Target: a formation energy of −2.9438 eV/atom, within 0.1000 eV/atom. Candidates: 13 crystals of four elements. Each is calculated in turn with SevenNet-l3i5+D3(BJ), using SevenNet.

The volume per atom of each candidate is known from earlier calculations and listed below.

| candidate | volume per atom (Å³) |
|---|---|
| Ga3In2As4N (R3m) | 22.5 |
| Al5Ga3Sb4As4 (Cm) | 26.2 |
| Sc2ZrGeO7 (Cmc2_1) | 11.9 |
| Ba7CaSn8O24 (Pm-3m) | 14.3 |
| K3Ta3B2O12 (P-62m) | 13.3 |
| Li2NbOF5 (P3_1) | 11.1 |
| CuBiSCl2 (Cmcm) | 21.1 |
| BaTi2PbO6 (Imm2) | 12.8 |
| SrHf2PbO6 (P4/mmm) | 14.1 |
| AlInCu2O4 (P-3m1) | 11.9 |
| ZnHgSeS (R3m) | 24.1 |
| Ba2SnPbO6 (Fm-3m) | 15.4 |
| Na2La2Zr3O10 (I4/mmm) | 14.8 |

Since earlier results for crystals of four elements mostly pair a larger volume per atom with a higher formation energy, the search is guided by the volume per atom.

Starting with Sc2ZrGeO7, the calculation gives −2.8316 eV/atom. The result is above the target. A smaller volume per atom is needed, so Li2NbOF5 (11.1 Å³) comes next and gives −2.9983 eV/atom. This crystal meets the target −2.9438 eV/atom, and the search ends.